Using GPAW with PBEsol, we search for the biaxial strain in the (100) plane that gives GeO2 (rutile) an isotopically pure lattice thermal conductivity at 300 K of 43 W/(m K), accepting any result within 1 W/(m K) of this value. Only the settings -0.75, 0, +0.75 and +1.5 % are admissible in the runs, which means that the search proceeds over these values alone.

The first run, at -0.75 %, gives 48 W/(m K). The extreme setting used in the first run produced a value that was too high, which leaves only one side of the range open. The run with 0 % follows and gives 47 W/(m K). The last step went in the right direction but not far enough, so we continue further to +0.75 %, which gives 43 W/(m K). That is close enough to the target, so the search stops at this point, having taken three runs.

The runs described above are listed in the table below in the order in which they were carried out.

| strain (%) | lattice thermal conductivity at 300 K, single isotopes (W/(m K)) |
|---|---|
| -0.75 | 48 |
| 0 | 47 |
| 0.75 | 43 |